Which pressure gives Co3NiSi8 (Cmmm) a density of 5.16 g/cm³, within 0.02 g/cm³? Calculations with PBE, carried out in SIESTA 5.4.2, settle this. No settings other than 0, 5, 10 and 15 GPa can be run.

At 5 GPa, the first calculation gives 5.03 g/cm³. Because pressure raises the density, the search can respond to a value that is too low in a definite way. It continues with 10 GPa. That run gives 5.15 g/cm³. The result lies within the tolerance. The setting 10 GPa gives 5.15 g/cm³, which meets the target of 5.16 g/cm³. In all, two runs were needed.